Calculations (PBE+D3(BJ), SIESTA 5.4.2) are used to find at which strain along [110] under uniaxial stress the band gap of Ba4Sb2O (I4/mmm) equals 0.95 eV, to within 0.01 eV. Calculations can be carried out at -3, -1.5, 0, +1.5 and +3 % and at no other settings.

Starting at −1.5 %, a value of 0.83 eV is found. This is too low. The direction is not known from one run, so a second run is made at −3 %. It gives 0.78 eV. The linear estimate is about +2.1 %. Nearest setting: +1.5 %. Result: 0.92 eV. A straight line through the last two runs reaches the target at about +2.5 %. The nearest available setting, +3 %, gives 0.95 eV. The value is within the tolerance, and the search was stopped here, after four runs.

The runs are summarised in the following table, in order of execution.

<table>
<tr><th>strain (%)</th><th>band gap (eV)</th></tr>
<tr><td>−1.5</td><td>0.83</td></tr>
<tr><td>−3</td><td>0.78</td></tr>
<tr><td>1.5</td><td>0.92</td></tr>
<tr><td>3</td><td>0.95</td></tr>
</table>